To establish the share of S replaced by Te at which the mean nearest-neighbour distance of Zn6SeS5 (P-4m2) equaled 2.4706 Å to within 0.0100 Å, a series of Stillinger-Weber calculations was run in LAMMPS. Only the settings 0, 40, 60, 80 and 100 % were available for the calculations.

At 0 %, the initial run resulted in 2.3564 Å. An extreme setting was used first, and its result was too low. This left settings on one side only. Of these, 60 % was calculated next, with a result of 2.4771 Å. With this value within the tolerance, the search ended.